Search for a chosen band gap among crystals that contain zinc

The search looks among 10 crystals that contain zinc for one with a band gap of 1.47 eV, within 0.10 eV. Each candidate is calculated in turn with HSE06 in the unnamed code. For each candidate, the volume per atom was calculated earlier. These values appear below.

\begin{tabular}{lrr}
\hline
candidate & structure & volume per atom (Å³) \\
\hline
ZnCd2Hg2S5 & Cm & 24.4 \\
ZnO & R3m & 11.9 \\
CaZn5Te6 & P-31m & 25.3 \\
ZnCu2GeSe4 & I-42m & 22.1 \\
HfZn2SnO6 & R3 & 11.5 \\
ZnCu2GeTe4 & I-4 & 27.5 \\
ZnTe & P6\_422 & 26.1 \\
Sc2Zn4FeGe2 & I4/mmm & 17.4 \\
ZnCN2 & R-3m & 10.8 \\
ZnGaCuS3 & Cm & 19.3 \\
\hline
\end{tabular}

The search was guided by earlier results for crystals that contain zinc. In these, the band gap is mostly smaller where the volume per atom is larger.

1. The search starts with ZnCu2GeTe4. The result is 0.69 eV.
2. The result is too low. The next crystal, ZnCd2Hg2S5, has a smaller volume per atom of 24.4 Å³. It yields 1.44 eV.

This is the crystal that was looked for. No further crystals were checked.